An ionisation energy of 6.9 eV, within 0.1 eV, is to be found among 14 films with (110) faces. Calculations with HSE06 in the unnamed plane-wave code are carried out for one candidate at a time. From earlier calculations, the mean nearest-neighbour distance is known for each of the candidates. The table below gives these values.

| candidate | crystal structure | film | mean nearest-neighbour distance (Å) |
|---|---|---|---|
| LaNbO4(110) | C2/c | 14.6 Å | 1.944 |
| ScTaO4(110) | P2/c | 7.3 Å | 1.879 |
| In2GeTe(110) | I-42d | 6.8 Å | 2.710 |
| MgVO3(110) | Cmcm | 14.0 Å | 1.787 |
| GaAlSb2(110) | I-42d | 4.3 Å | 2.610 |
| HfO2(110) | P2_1/c | 10.8 Å | 2.032 |
| ZnMoO4(110) | P2/c | 10.8 Å | 1.809 |
| LaTaO4(110) | Cmc2_1 | 3.8 Å | 1.953 |
| CdSn4Se5(110) | I4/m | 13.2 Å | 2.723 |
| Ca2Ge3O8(110) | C2/m | 15.4 Å | 1.887 |
| Ba2Sn3O8(110) | C2/m | 11.4 Å | 2.108 |
| Cs4TlCl5(110) | I4 | 22.7 Å | 3.307 |
| Mg2SbN3(110) | Cmc2_1 | 10.2 Å | 1.973 |
| Cu2SiS3(110) | Cmc2_1 | 10.9 Å | 2.152 |

For films with (110) faces, a larger mean nearest-neighbour distance has mostly been found to go with a lower ionisation energy in earlier results, and the choice of the next candidate is guided accordingly. As the first candidate, ZnMoO4(110) is taken. Its ionisation energy comes out as 9.2 eV. A crystal with a larger mean nearest-neighbour distance is needed because the last value is too high. The choice falls on GaAlSb2(110) (mean nearest-neighbour distance 2.610 Å), which gives 5.4 eV. If the last two results are joined by a straight line, the target corresponds to a mean nearest-neighbour distance of about 2.294 Å. Among the remaining crystals, Cu2SiS3(110), at 2.152 Å, lies nearest. It yields 6.0 eV. The value is too low. The next candidate is therefore ScTaO4(110), whose mean nearest-neighbour distance is smaller, at 1.879 Å, and for which 7.7 eV is obtained. A straight line through the last two results places the target at a mean nearest-neighbour distance of about 2.007 Å. Of the candidates left, HfO2(110) comes nearest, with 2.032 Å, and it gives 6.8 eV. With this, the crystal that was sought has been found.